**Which of the crystals of space group P-4m2 has the wanted minimum direct gap**

Goal: a minimum direct gap of 1.251 eV, to within 0.080 eV. The candidates are 12 crystals of space group P-4m2. r2SCAN calculations in GPAW are run for one at a time. The structures were relaxed beforehand with PBE, a different method.

The table lists the known mean atomic mass of each candidate:

```json
[
  {"candidate": "ZrHfO4", "mean atomic mass (u)": 55.62},
  {"candidate": "ZrTiO4", "mean atomic mass (u)": 33.85},
  {"candidate": "ZnCdTe2", "mean atomic mass (u)": 108.25},
  {"candidate": "ZrGeO4", "mean atomic mass (u)": 37.98},
  {"candidate": "HfTiO4", "mean atomic mass (u)": 48.39},
  {"candidate": "GaAlAs2", "mean atomic mass (u)": 61.64},
  {"candidate": "Zn2SeS", "mean atomic mass (u)": 60.45},
  {"candidate": "MgZnS2", "mean atomic mass (u)": 38.45},
  {"candidate": "HfSiO4", "mean atomic mass (u)": 45.10},
  {"candidate": "HfSnO4", "mean atomic mass (u)": 60.20},
  {"candidate": "GaInP2", "mean atomic mass (u)": 61.62},
  {"candidate": "HfGeO4", "mean atomic mass (u)": 52.52}
]
```

Among crystals of space group P-4m2, a higher mean atomic mass mostly goes with a smaller minimum direct gap. Earlier results show this. We use it to pick the next candidate. The first candidate is GaAlAs2. Its minimum direct gap comes out at 1.349 eV. Above target, so the search turns to a higher mean atomic mass. ZnCdTe2 has 108.25 u and gives 1.231 eV. The result matches 1.251 eV within the tolerance. The search among the crystals stops here.